Calculations with VASP at the r2SCAN level are employed to determine the biaxial strain in the (10-10) plane at which the density of Al3In2P5 (R3m) equals 3.406 g/cm³ within 0.007 g/cm³. Calculations are available only at -1.5, -0.75, 0, +0.75 and +1.5 %, so the answer has to be drawn from these settings.

At 0 %, the initial calculation yields 3.437 g/cm³.

The result so far was too high, and since stretching a crystal usually lowers its density, the next run used +0.75 %, which gave 3.404 g/cm³.

As this result falls within the tolerance around the target of 3.406 g/cm³, the search stopped at this point.